Goal: a uniaxial stress of 2.21 GPa for SnSiO4 (Cmmm), within 0.30 GPa, by adjusting the strain along [100] under uniaxial stress. Calculations: rigid-ion Morse, LAMMPS 22 Jul 2025. Runs are possible at -1, -0.5, +0.5 and +1 % and at no other settings.

I started at -1 %, which gives -3.26 GPa.

The result so far is too low. Since more stretching needs more tensile stress, I moved to -0.5 %, which gives -1.61 GPa.

By a straight line through the two latest results the target lies at about +0.66 %. At +0.5 %, the closest available, I get 1.54 GPa.

That step went the right way but not far enough, so I went further, to +1 %. It gives 3.04 GPa.

No available setting hits the target. The results for +0.5 % and +1 % bracket 2.21 GPa, yet both miss the tolerance. I note +0.5 % as the closest, at 1.54 GPa, and a linear interpolation puts the target at roughly +0.72 %.